We ask which of 9 crystals that contain lithium has a volume per atom of 9.60 Å³, within 0.60 Å³, and calculate the volume per atom one candidate at a time with r2SCAN in VASP.

We start from the mean atomic mass, which the table gives for each candidate.

```
candidate	structure	mean atomic mass (u)
Li4Ta3NbO12	R3	42.8
Li2AlGaSe4	Pc	53.3
CaLi2SiO4	I-42m	18.3
LiTl2SbI6	Fm-3m	129.9
LiNO3	R-3c	13.8
Li2CrSe2	P-4m2	44.8
LiCl	zinc blende	21.2
LiCu2N2	I4/mmm	32.4
Li2CdPb	F-43m	83.4
```

Among crystals that contain lithium, a higher mean atomic mass mostly goes with a larger volume per atom, according to earlier results. The search uses this to pick the next candidate. Li2CrSe2 comes first and gives 21.13 Å³. The result exceeds the target. We therefore pick LiNO3, whose mean atomic mass is lower at 13.8 u, and obtain 9.33 Å³. With this result the search finds its crystal and stops after two runs.